Search over biaxial strain in the (0001) plane for AlBAs2 (R3m): the minimum direct gap should come to 0.597 eV within 0.010 eV. Calculations: PBEsol, GPAW 26.7.0. Runs are limited to -1, 0, +1 and +2 %.

Initial setting 0 % gives 0.533 eV. Too low. One run does not show which way to go, so a second run is made at +1 %: 0.459 eV.

From a linear estimate, the target lies at about -0.9 %. Running the nearest setting, -1 %: 0.602 eV. That lies close enough to the target of 0.597 eV, and the search stops here after three runs.

The table gives every run in the order it was carried out.

```
strain (%)  minimum direct gap (eV)
0                             0.533
1                             0.459
-1                            0.602
```